The question is at which pressure the lattice parameter c of Ru2AsS (Pmm2) comes to 5.62 Å, within 0.01 Å. It is settled by LDA calculations run in the unnamed code. We can run at 0, 5, 10 and 15 GPa, nothing in between.

Run one is at 0 GPa and gives 5.83 Å.
Next run: 10 GPa, chosen because the value is too high and pressure usually shortens the lattice parameters. It gives 5.62 Å.
Target reached within the tolerance after two runs, so no further runs are needed.